The biaxial strain in the (0001) plane that brings the volume per atom of Si3Ge3N8 (R3) to 10.002 Å³ ± 0.030 Å³ is sought, using MACE-MPA-0+D3(BJ) in MACE. The answer must come from runs at -3.6, -2.4, -1.2 and 0 %, since these are the only settings that can be computed.

The first run, at 0 %, gives 10.533 Å³. Stretching a crystal usually gives it more volume. As the value is too high, −2.4 % is the next setting to try. It gives 10.175 Å³. A straight-line estimate gives about −3.6 %. The nearest setting, −3.6 %, yields 10.002 Å³. That meets the target within the tolerance. The search stops here after three runs.